Setting the biaxial strain in the (001) plane for a given volume per atom of TiCu2Au (P4/mmm)

The question is at which biaxial strain in the (001) plane the volume per atom of TiCu2Au (P4/mmm) reaches 14.514 Å³, within 0.006 Å³. It is answered by MACE-MPA-0 calculations in MACE. Only the settings -3, -2, -1 and 0 % can be used for the runs.

A starting run at 0 % yields 14.621 Å³. It is known that stretching a crystal usually gives it more volume. With the current value too high, the search was therefore moved to -1 %, which gave 14.559 Å³.

A straight line through the last two runs reaches the target at about -1.7 %. The nearest available setting, -2 %, gives 14.514 Å³. The search ends at -2 %, where 14.514 Å³ is obtained, after three runs.

The runs are summarised below in the order in which they were made.

| strain (%) | volume per atom (Å³) |
|---|---|
| 0 | 14.621 |
| -1 | 14.559 |
| -2 | 14.514 |